## Adjusting the density of TiTaNb2Co8 (R3m) by biaxial strain in the (0001) plane

The biaxial strain in the (0001) plane is varied until the density of TiTaNb2Co8 (R3m) equals 10.390 g/cm³ to within 0.040 g/cm³. Each run is a calculation with r2SCAN in VASP 6.6.1. Calculations are available only at the following settings: -3, -1.5, 0, +1.5 and +3 %.

The first run, at -1.5 %, gives 10.217 g/cm³.

At this stage the result is too low. It is known that stretching a crystal usually lowers its density. The search therefore moves to -3 %, where the calculated value is 10.410 g/cm³.

This result is within the tolerance, and the search ends after two runs.

From the runs on either side, the setting that gives exactly 10.390 g/cm³ is estimated by interpolation to be about -2.84 %.